We seek the thickness of a film with (110) faces at which Mg3BN3 (P4/mmm) has an ionisation energy of 3.926 eV, to within 0.020 eV. The answer comes from PBEsol calculations run in Quantum ESPRESSO 7.5. Runs can be carried out at 4.4, 6.5, 8.7 and 10.9 Å, and at no other setting.

The search begins at 4.4 Å, which yields 4.229 eV. The opening run, at an outermost setting, returned a value above the target. All remaining candidates lie on one side of it. The search continues with 6.5 Å, which gives 3.919 eV. This lies within the tolerance of the target, and the search ends.